Calculations with rVV10 in the unnamed code are used to find the biaxial strain in the (001) plane at which the volume per atom of H4SeCN2 (P-42_1m) comes to 14.25 Å³, within 0.04 Å³. Only the settings 0, +1, +2 and +3 % are available for runs.

At 0 %, the first run yields 13.64 Å³.

It is known that stretching a crystal usually gives it more volume. As the value obtained so far is too low, the search moves to +2 %, and the result there is 14.25 Å³.

This meets the target of 14.25 Å³ within the tolerance, and no further runs are needed.